## Setting the width of the top valence band of Si (Cmcm) by variation of pressure

Target: width of the top valence band of Si (Cmcm) equal to 2.23 eV, within 0.02 eV. The pressure needed is found from PBEsol calculations in the unnamed plane-wave code. The available settings are limited to -2, -1, 0, 0.3, 0.7, 1.5, 3, 5, 7.5 and 10 GPa.

Starting at 0 GPa, a value of 1.97 eV is found. This is too low. The direction is not known from one run, so a second run is made at 0.7 GPa. It gives 1.99 eV. The last two runs, joined by a straight line, put the target near 9.10 GPa. At 10 GPa, the nearest available setting, 2.22 eV is obtained. The result lies within the tolerance of the target, so the search was ended after three runs.